**SbSI (Pnma): setting the volume per atom by biaxial strain in the (001) plane**

The question is which biaxial strain in the (001) plane brings the volume per atom of SbSI (Pnma) to 29.623 Å³, within 0.060 Å³. Calculations with MACE-MPA-0+D3(BJ) in MACE 0.3.16 answer it. The set of possible settings is limited to -1, 0, +1 and +2 %.

Run one is at 0 %. It gives 29.752 Å³.

So far the result is too high. Since stretching a crystal usually gives it more volume, the next setting is -1 %. It gave 29.432 Å³. The results for -1 % and 0 % straddle 29.623 Å³. These settings are neighbours. Neither result is close enough. 0 % gives the nearest value, 29.752 Å³. A straight line between the two results meets the target near -0.4 %.